Which pressure gives Mg4Zn3O7 (R-3m) the wanted minimum direct gap

For Mg4Zn3O7 (R-3m), we vary the pressure and calculate the minimum direct gap with LAK in VASP until it meets 3.514 eV, within 0.010 eV. The crystal structures come from a prior relaxation with r2SCAN. The available runs cover 0, 2, 4 and 8 GPa and no other settings.

We start at 0 GPa and obtain 3.376 eV.

An extreme setting gives the first value, and that value is too low. The search therefore continues on the one remaining side with 4 GPa, which returns 3.511 eV.

That is within the tolerance, which ends the search after two runs.